For ScTaSiGeO8 (I-4m2), we look for the biaxial strain in the (001) plane at which the mean nearest-neighbour distance equals 1.762 Å within a tolerance of 0.001 Å. The answer is found by running PET-MAD-S 1.6 calculations in UPET at several settings. Runs can be carried out at 0, +0.8, +1.6 and +2.4 % and at no other settings.

The search begins at 0 %, where the result is 1.745 Å. The value so far was too low, and since stretching a crystal usually moves its atoms apart, the search moved to +1.6 %, which gave 1.756 Å. A linear estimate from the last two runs places the target near +2.47 %, so the next run is made at the nearest available setting, +2.4 %. It yields 1.762 Å. This is within the tolerance of the target, so the search ended here after three runs.